Problem: which of 9 crystals that contain palladium has a transverse speed of sound of 2.050 km/s, within 0.030 km/s? The transverse speed of sound is calculated with PET-OMat-S in UPET, one candidate at a time. The following table lists the mean nearest-neighbour distance of each candidate, known from earlier calculations.

| candidate | structure | mean nearest-neighbour distance (Å) |
|---|---|---|
| NiPdTeSe | P3m1 | 2.614 |
| FeCo2Pd | Pmmm | 2.490 |
| PdPtGe2 | Pmc2_1 | 2.512 |
| Na4NiPdAs4 | C2/m | 2.676 |
| In3NiPd | P3m1 | 2.718 |
| PdPtSi2 | Pmc2_1 | 2.439 |
| CoNi2Pd | P-6m2 | 2.485 |
| CrPdPt3 | Cm | 2.741 |
| Ni4PdPt2 | R3m | 2.552 |

Among crystals that contain palladium, a larger mean nearest-neighbour distance has mostly gone with a lower transverse speed of sound in earlier results. The search uses this as a guide.

We start with NiPdTeSe. The result is 1.404 km/s. Since the value is below the target, we move to a smaller mean nearest-neighbour distance and take PdPtSi2, whose mean nearest-neighbour distance is 2.439 Å. The result is 2.500 km/s. From the last two results, a straight line places the target near a mean nearest-neighbour distance of 2.511 Å. Nearest among those left: PdPtGe2 (2.512 Å). Result: 2.053 km/s. The tolerance is met, and the search ends with this crystal.